**A chosen band gap sought among crystals of space group P3m1**

Calculations with LDA (VWN) in FLEUR, one candidate at a time, look for a band gap of 1.8 eV within 0.1 eV among 8 crystals of space group P3m1. Crystal structures relaxed with PBEsol before these calculations.

Each candidate with its mean atomic mass, known beforehand:

```
candidate  mean atomic mass (u)
Ag2ICl                       95
Au2ICl                      139
Cu2ICl                       72
InCuAgPd3                   101
ScAlB2N4                     19
HgZnTe2                     130
AlBP2                        25
AlCuPt                       95
```

Earlier results for crystals of space group P3m1 show that a higher mean atomic mass mostly goes with a smaller band gap. This guides the choice of candidates. InCuAgPd3 first. Its band gap comes out as 0.0 eV. Below the target, so a lower mean atomic mass is tried next. ScAlB2N4, at 19 u, gives 1.8 eV. Close enough to 1.8 eV, so this is the crystal sought.